## Searching crystals of space group Fd-3m that contain aluminium for a wanted maximum zone-centre phonon frequency without LO shift

We looked for a crystal with a maximum zone-centre phonon frequency without LO shift of 356 cm⁻¹, give or take 20 cm⁻¹, among 8 crystals of space group Fd-3m that contain aluminium. Candidates were calculated one by one with PBEsol in VASP.

The bulk modulus of every candidate is already known from earlier calculations:

```
candidate,bulk modulus (GPa)
CsAlO2,98
CsAlS2,40
Al3S4,89
KAlO2,96
LiAl,50
RbAlO2,96
CsAlSe2,31
Al2Si2O7,268
```

For crystals of space group Fd-3m that contain aluminium, earlier results point to a rule: a higher bulk modulus usually means a higher maximum zone-centre phonon frequency without LO shift. That guides the choice of candidates.

First up is CsAlO2. Its maximum zone-centre phonon frequency without LO shift comes out at 901 cm⁻¹. That is too high, so next comes a crystal with a lower bulk modulus: CsAlSe2, at 31 GPa. It gives 374 cm⁻¹. That fits, so the search stops with this crystal.